## Which of the films that contain oxygen has the ionisation energy I want?

The question now is which of 12 films that contain oxygen has an ionisation energy of 8.48 eV, to within 0.20 eV. I calculate the ionisation energy with r2SCAN in VASP, one candidate at a time. Earlier calculations give me the mean nearest-neighbour distance for each candidate, as follows.

```
candidate      crystal structure    film  mean nearest-neighbour distance (Å)
MgSb2O6(100)            P4_2/mnm   9.5 Å                               1.9589
SiO2(110)                 rutile   5.9 Å                               1.6936
AlInO3(11-20)                R3m   8.1 Å                               1.8862
Sr2MgWO6(100)               I4/m   8.2 Å                               1.9868
LaSO(110)                   Cmce  10.9 Å                               2.2162
Cs2O(11-20)                 R-3m  10.3 Å                               2.7099
Ba2MgSO6(110)              Fm-3m  11.0 Å                               1.9442
ZrGeO4(010)                 Cmmm  10.0 Å                               1.9409
PbO2(110)                 rutile  14.1 Å                               2.1404
NbAlO4(001)                 C2/m  18.5 Å                               1.8585
Li2O(111)           antifluorite  10.5 Å                               1.9744
MgO(110)               rock salt   8.8 Å                               2.0259
```

Within films that contain oxygen, earlier results point to a trend: the mean nearest-neighbour distance and the ionisation energy mostly move in opposite directions. I choose the next candidate with this in mind.

To begin, I calculate MgO(110) and obtain an ionisation energy of 4.85 eV.

The value falls short, so I look for a smaller mean nearest-neighbour distance and pick NbAlO4(001), at 1.8585 Å. Its result is 7.16 eV.

From a linear estimate based on the last two results, the target should lie near a mean nearest-neighbour distance of 1.7628 Å. The closest remaining candidate is SiO2(110) (1.6936 Å). It gives 8.51 eV.

That meets the target 8.48 eV within the tolerance, so the search ends with this crystal.